The question was at which share of Ta replaced by Nb the lattice parameter a of TaS2 (P6_3/mmc) would come to 3.3210 Å, with a tolerance of 0.0005 Å. Calculations with r2SCAN+D3(BJ) in VASP were used to answer it. Only the settings 0, 25, 50, 75 and 100 % were accessible to the calculations.

Starting at 0 %, the calculation returned 3.3194 Å. The opening run sat at one end of the range of settings, and its result was too low. That left settings on one side only, and the run at 25 % that followed gave 3.3210 Å. That result was close enough to 3.3210 Å, so the search stopped after two runs.